# Selecting from crystals of space group P4/mmm by transverse speed of sound

The task is to find, among 13 crystals of space group P4/mmm, one whose transverse speed of sound equals 2.3 km/s within 0.1 km/s. Calculations with PET-OMat-S in UPET are done one candidate at a time. Earlier calculations give the mean nearest-neighbour distance for every candidate. The following table lists them.

<table>
<tr><th>candidate</th><th>mean nearest-neighbour distance (Å)</th></tr>
<tr><td>TiRu2W</td><td>2.6511</td></tr>
<tr><td>Zr2CuPt</td><td>2.8566</td></tr>
<tr><td>TaMn6PtN2</td><td>2.0757</td></tr>
<tr><td>HfWO4</td><td>2.1932</td></tr>
<tr><td>Ca2TiMnO6</td><td>2.0619</td></tr>
<tr><td>TiNi2W</td><td>2.6584</td></tr>
<tr><td>CoNiB2</td><td>2.1454</td></tr>
<tr><td>TiAl5Co</td><td>2.5315</td></tr>
<tr><td>BaPd2Sb2</td><td>2.9114</td></tr>
<tr><td>Mn2ZnAg</td><td>2.7085</td></tr>
<tr><td>CdCoO2</td><td>2.2904</td></tr>
<tr><td>Al3Cu2Ag</td><td>2.6389</td></tr>
<tr><td>Fe6PdPt</td><td>2.6354</td></tr>
</table>

Earlier results for crystals of space group P4/mmm show a pattern. Those with a larger mean nearest-neighbour distance mostly have a lower transverse speed of sound. This guides the choice of candidates.

The first candidate is Zr2CuPt. Its transverse speed of sound comes out as 1.6 km/s.

The value is too low. A smaller mean nearest-neighbour distance is called for, so TiRu2W comes next (2.6511 Å). The result is 3.0 km/s.

A linear estimate from the last two results points to a mean nearest-neighbour distance near 2.7538 Å. The closest candidate left is Mn2ZnAg, with 2.7085 Å. Its value is 2.3 km/s.

This is the crystal we were looking for.